Goal: a density of 11.512 g/cm³ (within 0.020 g/cm³) for TaCo6Mo (P-6m2), to be reached by adjusting the biaxial strain in the (0001) plane. All runs used PET-OMat-S in UPET. The runs were limited to -2.25, -1.5, -0.75 and 0 %. No other settings were possible.

The series began at 0 %, with a result of 11.157 g/cm³.

So far the result was too low. It is known that stretching a crystal usually lowers its density. On that basis -1.5 % was chosen next. It gave 11.398 g/cm³.

A linear estimate placed the target at about -2.21 %. The run was made at -2.25 % instead, as the nearest possible setting, and gave 11.522 g/cm³.

That met the target within the tolerance. The search was closed after three runs.